To establish the biaxial strain in the (001) plane at which the density of Sn (diamond) equaled 5.58 g/cm³ to within 0.01 g/cm³, a series of PBEsol calculations was run in Quantum ESPRESSO. Only the settings 0, +1.5, +3 and +4.5 % were available for the calculations.

We started at 0 % and obtained 5.66 g/cm³. The next step followed from the fact that stretching a crystal usually lowers its density. Given that the value so far was too high, +1.5 % was evaluated and produced 5.58 g/cm³. This met the target of 5.58 g/cm³ within the tolerance, completing the search after two runs.